### Finding a crystal with a chosen electron affinity among films that contain lead

This search covers 12 films that contain lead. The goal is an electron affinity of 3.8 eV, within 0.1 eV. Candidates are calculated one at a time with PBE in GPAW 26.7.0. Structure relaxation was done separately, with PBEsol. Previous calculations provide the band gap for all candidates. They are listed in the following table.

```
candidate	crystal structure	film	band gap (eV)
Pb3SeS2(11-20)	P-3m1	8.4 Å	1.2
Pb3TeSe2(010)	P2_1/m	8.8 Å	0.9
PbSnS2(110)	P4/mmm	8.7 Å	0.2
Pb2SeS(100)	P4/nmm	8.6 Å	1.0
PbF2(010)	Pnma	3.9 Å	4.6
SnPbTeSe(11-20)	R3m	8.8 Å	0.8
CaPbF4(010)	P2_1/m	7.5 Å	4.7
SnPbSeS(11-20)	R3m	8.4 Å	0.9
CaPbH4(100)	Pmn2_1	5.4 Å	0.9
PbSe(001)	rock salt	15.2 Å	0.7
SiGe2Pb(11-20)	R3m	4.2 Å	0.4
Cd3Ge5Pb2N10(11-20)	–	8 Å, Pb at the surface	0.5
```

For films that contain lead, earlier results link two properties. A larger band gap mostly comes with a smaller electron affinity. We pick candidates with this in mind.

First comes PbF2(010). The calculated electron affinity is 1.9 eV. Too low. We move to a smaller band gap and choose SnPbTeSe(11-20) (0.8 eV). The result is 3.8 eV. The value agrees with 3.8 eV within the tolerance. So this crystal is the one we wanted.